## Setting the biaxial strain in the (010) plane to obtain a target volume per atom for PdSe2O5 (C2/c)

In this exercise we ask at which biaxial strain in the (010) plane the volume per atom of PdSe2O5 (C2/c) reaches 14.118 Å³, within 0.030 Å³. We answer the question with rev-vdW-DF2 calculations in Quantum ESPRESSO 7.5. The calculations in this exercise can only be run at the following settings: -3, -2, -1 and 0 %.

We begin with a run at 0 %, which gives 14.680 Å³. Our current result is too high, and we know that stretching a crystal usually gives it more volume. This tells us which side of the range to search, and the next run, with -2 %, gives 14.288 Å³. A linear estimate from the last two runs puts the target at roughly -2.9 %. The nearest setting available is -3 %, which gives 14.107 Å³. Since the value now falls within the tolerance, no further runs are needed, and the search finishes after three runs.